## Locating a target band gap among crystals of space group I-4

The search covers 10 crystals of space group I-4, with a band gap of 1.91 eV, within 0.10 eV, as the aim. One candidate at a time is calculated with LDA in FLEUR. Before these calculations, the structures were relaxed with PBEsol. The table gives the known mean atomic mass of each candidate.

| candidate | mean atomic mass (u) |
|---|---|
| Cu2HgSnTe4 | 119.6 |
| GaInCu2Se4 | 78.4 |
| SiPbS4 | 60.6 |
| Cu2HgSnSe4 | 95.3 |
| ScHf2TaO8 | 59.2 |
| HgAl2Se4 | 81.5 |
| AlAg2BS4 | 47.7 |
| ZnIn2Te4 | 115.1 |
| ZnBeGaCuS4 | 42.0 |
| LiZnPS4 | 33.1 |

Among crystals of space group I-4, a higher mean atomic mass has mostly come with a smaller band gap in earlier results, which guides the selection.

1. Starting with SiPbS4, the result is 0.78 eV.
2. Since the result is too low, LiZnPS4 is taken next, with its lower mean atomic mass of 33.1 u. It gives 2.51 eV.
3. Drawn through the last two results, a straight line meets the target at a mean atomic mass of about 42.6 u. Nearest among those left is ZnBeGaCuS4, at 42.0 u. It yields 1.90 eV.

This crystal is therefore the one sought, found after three runs.